Sought: the biaxial strain in the (0001) plane at which TiSiC2 (P3m1) has a maximum zone-centre phonon frequency without LO shift of 721 cm⁻¹, within 2 cm⁻¹. Calculated with PBE in VASP 6.6.1. No settings other than -2, -1, 0, +1 and +2 % are available for runs.

Starting at 0 % gives 715 cm⁻¹. The result lies below the target, and a single run gives no direction. The run at +1 % gives 708 cm⁻¹. A straight line through the last two runs reaches the target at about −0.9 %. The nearest available setting, −1 %, gives 722 cm⁻¹. That is close enough to the target, so the search stops here.

Each run described above appears in the following table, in chronological order.

| strain (%) | max. phonon at Γ, no LO shift (cm⁻¹) |
|---|---|
| 0 | 715 |
| 1 | 708 |
| −1 | 722 |